Which of 11 crystals of space group P-6m2 that contain oxygen has a Young's modulus of 116.9 GPa, within 6.0 GPa? To find out, I calculated the Young's modulus for one candidate at a time. I used SevenNet-l3i5 in SevenNet. The table below lists the formation energy of each candidate. These values come from earlier calculations.

```
candidate,formation energy (eV/atom)
In2CO,-0.1898
Sc2AlGaO6,-2.9728
Cs6IClO2,-1.3348
Al2CuHgO4,-1.9736
Al2CuAgO4,-2.0167
LuY2ScO6,-3.5396
Sc2AlInO6,-2.8039
Ti2S2O,-1.8612
HfIn2CdO6,-1.8026
Y2AlGaO6,-2.9619
ScGaCu2O4,-1.8310
```

We use a trend to guide the search. For crystals of space group P-6m2 that contain oxygen, earlier results link a higher formation energy to a lower Young's modulus in most cases.

The first candidate is Al2CuHgO4. Its Young's modulus comes out as 129.5 GPa. The last result is above the target. So I looked for a higher formation energy. HfIn2CdO6 has a formation energy of -1.8026 eV/atom and gives 49.2 GPa. The last result is below the target. So I looked for a lower formation energy. Ti2S2O has a formation energy of -1.8612 eV/atom and gives 111.1 GPa. The result lies within the tolerance. This crystal is the answer, found after three runs.